# Adjusting pressure to reach a target phonon-limited electron mobility at 300 K in AlAs (zinc blende)

Calculations at the PBEsol level in Quantum ESPRESSO 7.5 are used here to find at which pressure the phonon-limited electron mobility at 300 K of AlAs (zinc blende) equals 462.2 cm²/(V s), within 5.0 cm²/(V s). For the mobility, the bands were fitted to HSE06 in VASP, and the electron–phonon couplings come from a GGA in Quantum ESPRESSO. Runs are possible only at the following settings: 0, 2, 4 and 6 GPa.

A first run at 2 GPa comes out at 505.0 cm²/(V s).

Next comes 0 GPa, because the value is too high and one run alone does not tell which way to go. This gives 459.9 cm²/(V s).

After two runs, 0 GPa gives 459.9 cm²/(V s), which is close enough to 462.2 cm²/(V s).

Exactly 462.2 cm²/(V s) would correspond to about 0.10 GPa, interpolated between the runs.